I searched for the biaxial strain in the (010) plane that gave Ba2LaNbO6 (C2/m) a density of 6.111 g/cm³ within 0.008 g/cm³, calculating each setting with SevenNet-0 in SevenNet 0.13.0. Only the settings -2.4, -1.6, -0.8 and 0 % were available for runs, so I could not check anything in between.

My first run was at 0 %. It gave 5.997 g/cm³. With the result too low, I used the fact that stretching a crystal usually lowers its density to pick the side of the next step. −0.8 % gave 6.051 g/cm³. Drawing a straight line through the last two results put the target at roughly −1.69 %, so I ran the closest available setting, −1.6 %. It gave 6.107 g/cm³. With that run inside the tolerance, the search was complete after three runs.